### Search for the pressure that gives HfC (rock salt) the wanted mean nearest-neighbour distance

For HfC (rock salt), the pressure was sought at which the calculated mean nearest-neighbour distance equals 2.314 Å within 0.002 Å. All runs used PBE in Quantum ESPRESSO 7.5. Only the settings 0, 4, 8 and 12 GPa were accessible in the calculations.

A value of 2.327 Å is obtained in the first run, at 0 GPa. So far the result is too high, and pressure usually brings the atoms closer together. The search therefore moves to 8 GPa, where the value is 2.303 Å.

The linear estimate based on the last two runs is about 4.3 GPa. Running at the nearest available setting, 4 GPa, yields 2.314 Å. The result meets the target of 2.314 Å within the tolerance, which ends the search.